Here the task is to find which biaxial strain in the (001) plane gives HgSe (zinc blende) a volume per atom of 29.128 Å³, within 0.020 Å³, and PET-OMAD-S calculations in UPET do the work. What we have to work with is a fixed set of settings, namely 0, +1.5, +3 and +4.5 %.

The first run is at +4.5 %, and it comes out at 29.206 Å³. What we have so far is too high. Physics helps here: stretching a crystal usually gives it more volume. Following that, the next setting is +1.5 %, and it gives 29.012 Å³.

A straight line through the last two runs reaches the target at about +3.3 %. The nearest setting we can use is +3 %, and it gives 29.128 Å³. So we have hit the target of 29.128 Å³ within the tolerance, and it took three runs in total.